Question: which of 9 crystals that contain tellurium has a minimum direct gap of 0.770 eV, within 0.020 eV? We calculate the minimum direct gap with optB88-vdW in VASP, one candidate at a time. The geometries come from an earlier relaxation with r2SCAN+rVV10, not from the method used for the values. Known beforehand, the mean atomic mass of the candidates:

| candidate | mean atomic mass (u) |
|---|---|
| W2Te3Se (P3m1) | 138.24 |
| Sn3Sb6Te11Se (Cm) | 122.35 |
| Mo4Te5S3 (Cm) | 93.17 |
| WMo3Te7Se (P3m1) | 120.32 |
| Mo2Te3Se (P3m1) | 108.95 |
| Sn3Bi6Te11Se (Cm) | 147.27 |
| Sc3BiTe2Se4 (Cm) | 91.49 |
| PbSb2Te4 (R-3m) | 137.30 |
| BiSb3Te2Se4 (Cm) | 114.53 |

In earlier results for crystals that contain tellurium, mean atomic mass and minimum direct gap mostly move in opposite directions: a higher mean atomic mass, a smaller minimum direct gap. That tells us where to look. First candidate: Mo4Te5S3. Its minimum direct gap comes out at 1.019 eV. Since that is too high, we pick a crystal with a higher mean atomic mass, namely Mo2Te3Se at 108.95 u. It gives 0.784 eV. That matches the target of 0.770 eV, so this crystal is the one, found after two runs.